Here the thickness of a film with (001) faces is varied until the electron affinity of SrO (rock salt) comes to 1.142 eV, allowing 0.006 eV either way. Each run is a PBEsol calculation in ABINIT 10.8.3. For the structures themselves, a relaxation with PBE was done first, and these calculations start from it. The set of settings is fixed at 7.8, 10.4, 13 and 15.6 Å, and runs outside that set are not possible.

The first run, at 13 Å, gives 1.118 eV. Since the result is too low and a single run cannot tell the direction, I checked 15.6 Å as well. The result there is 1.097 eV. The last step went the wrong way, so the next run is at 10.4 Å, on the other side. It gives 1.143 eV. At 10.4 Å the result, 1.143 eV, is close enough to 1.142 eV, so the search ends after three runs.